The aim is the thickness of a film with (110) faces at which CoPt (P4/mmm) has a density of states near the Fermi level of 1.377 states/eV per atom, to within 0.010 states/eV per atom. Calculations use PBEsol in GPAW. Runs are restricted to 5.6, 7.5, 9.4 and 11.3 Å, and the search is confined to these settings.

Starting at 7.5 Å, the result is 1.450 states/eV per atom.
Since the result is too high and a single run says nothing about direction, 5.6 Å is tried next. The result is 1.657 states/eV per atom.
That moved away from the target. The next run is on the other side, at 11.3 Å, and gives 1.347 states/eV per atom.
Since the target falls between the results at 7.5 Å and 11.3 Å, the next run is at 9.4 Å, between them. It gives 1.374 states/eV per atom.
This is within the tolerance. The search is complete after four runs.